At which strain along [010] under uniaxial stress does the volume per atom of WMo (Pmm2) come to 15.826 Å³, within 0.010 Å³? This was determined from EAM calculations performed in LAMMPS 22 Jul 2025. Runs are available at -2.4, -1.2, 0, +1.2 and +2.4 % and at no other settings.

An initial calculation at -1.2 % returned 15.785 Å³. The value obtained so far was too low. Since stretching a crystal usually gives it more volume, the next run used +1.2 %, which gave 15.940 Å³. As the target lies between the values at -1.2 % and +1.2 %, a calculation at 0 % followed. This gave 15.860 Å³. Although the target of 15.826 Å³ is bracketed by the results for -1.2 % and 0 %, two neighbouring settings, neither lies within the tolerance, so the search stops without a match. The closest result is 15.860 Å³, obtained with 0 %. Interpolating linearly, the target would be reached at roughly -0.5 %.

The following table gathers every run mentioned in this section, arranged in the order in which each was made.

| strain (%) | volume per atom (Å³) |
|---|---|
| -1.2 | 15.785 |
| 1.2 | 15.940 |
| 0 | 15.860 |